To find where the strain normal to the plane of KSbS2 (C2/c) equals 0.3 % within 0.1 %, we vary the biaxial strain in the (001) plane and calculate each setting with PET-MAD-S 1.6+D3(BJ) in UPET. We compute this quantity only at -2, -1, +1 and +2 %.

At -2 %, the calculation yields 0.6 %. Because a crystal that is stretched in a plane usually gets thinner across it and the present value is too high, we choose -1 % as the next setting. It gives 0.3 %. This result lies within the tolerance, and the search ends.